The task is to find the biaxial strain in the (10-10) plane at which the strain normal to the plane of Te (P3_221) reaches 0.8 %, within 0.1 %. Each run is a PBE+D3(BJ) calculation in GPAW 26.7.0. Calculations can be performed at -1, -0.5, +0.5 and +1 % only.

The initial run is made at +1 % and gives -1.2 %. The current value is too low. Since a crystal that is stretched in a plane usually gets thinner across it, the next run uses +0.5 %, which gives -0.6 %. Drawing a straight line through the last two results puts the target near -0.67 %. The next run uses -0.5 % and gives 0.6 %. The result moved toward the target but fell short, so the next run is at -1 %, further on. It gives 1.2 %. Between -1 % and -0.5 % the result passes the target of 0.8 %, but both values stay outside the tolerance and no further setting is available. The best result is 0.6 %, at -0.5 %. A straight line through the two results reaches the target at about -0.67 %.